Using HSE06 in the unnamed plane-wave code, we look for the biaxial strain in the (100) plane at which Zn2GaCuTe4 (I-42m) has an in-plane stress of -0.92 GPa, give or take 0.10 GPa. The available settings are -1.6, -0.8, +0.8 and +1.6 %. Calculations at any other setting cannot be requested.

The first run, at -1.6 %, gives -1.17 GPa. The current value is too low. Since more stretching needs more tensile stress, the next setting has to lie on the side that corrects this, which is -0.8 %. It gives -0.57 GPa. The workflow stops here and reports that no setting reaches the target. The target of -0.92 GPa lies between the results of the adjacent settings -1.6 % and -0.8 %, and neither is within the tolerance. Of the two, -1.6 % is closer, giving -1.17 GPa. A linear estimate between them suggests about -1.27 %.